## The minimum direct gap of Si (diamond) as a function of biaxial strain in the (001) plane

The aim is to find the biaxial strain in the (001) plane that brings the minimum direct gap of Si (diamond) to 2.477 eV, within 0.010 eV. Each run is a PBE calculation in CP2K. For reference, the available settings are -3.6, -2.4, -1.2 and 0 %, and no others.

A first run is made at -2.4 %. The result is 2.411 eV. The first value falls short of the target. A second run at 0 % shows the direction of change and gives 2.544 eV. A straight line through the last two runs reaches the target at about -1.2 %. The nearest available setting is -1.2 %, which gives 2.477 eV. The result meets the target within the tolerance, which ends the search after three runs.